Our goal is to find, among 13 crystals of the CsCl type, a crystal with a density of 3.1 g/cm³, to within 0.5 g/cm³. The density is calculated with rSCAN in GPAW 26.7.0, one candidate at a time. For every candidate we already know the mean atomic mass, listed below.

| candidate | mean atomic mass (u) |
|---|---|
| GaIr | 131 |
| NiPt | 127 |
| ZnAu | 131 |
| FeMo | 76 |
| RbCl | 60 |
| AlNi | 43 |
| ZrCu | 77 |
| AlRh | 65 |
| MnSi | 42 |
| CuPd | 85 |
| RbBr | 83 |
| CdAg | 110 |
| TaMo | 138 |

Earlier results for crystals of the CsCl type show that those with a higher mean atomic mass mostly have a higher density, and we use this to guide the choice.

We begin with CdAg. The calculation gives 9.8 g/cm³.

Too high. RbCl, whose mean atomic mass is 60 u, is lower in mean atomic mass and gives 3.3 g/cm³.

This is the crystal we were looking for, so the search ends here.